### Locating the strain along [100] under uniaxial stress that yields a desired band gap for Ga4SbAsP2 (Amm2)

For Ga4SbAsP2 (Amm2), we vary the strain along [100] under uniaxial stress until the band gap matches 0.369 eV to within 0.010 eV, calculated with r2SCAN in the unnamed code. No setting other than -3, -1.5, 0, +1.5 and +3 % can be sampled.

A first calculation at 0 % returns 0.454 eV. This is too high, and one run does not show which direction lowers it. A second run at -1.5 % gives 0.370 eV. The result is close enough to the target of 0.369 eV, so no further runs are needed.